This section reports on a search for the share of Ti replaced by Hf at which TiN (rock salt) attains a bulk modulus of 307.62 GPa, with a tolerance of 0.30 GPa. All runs use LDA in VASP 6.6.1. Only the settings 0, 25, 50, 75 and 100 % are open to calculation in the present work.

The initial run was made at 50 % and produced 308.32 GPa.

The result lies above the target. Since one run alone does not indicate the direction of change, a further calculation was performed at 75 %. It gave 306.77 GPa.

Between the neighbouring settings 50 % and 75 % the result passes the target of 307.62 GPa, yet neither setting lies within the tolerance. The nearest result is that of 50 %, namely 308.32 GPa. Interpolating linearly, the target would be reached at roughly 61 %.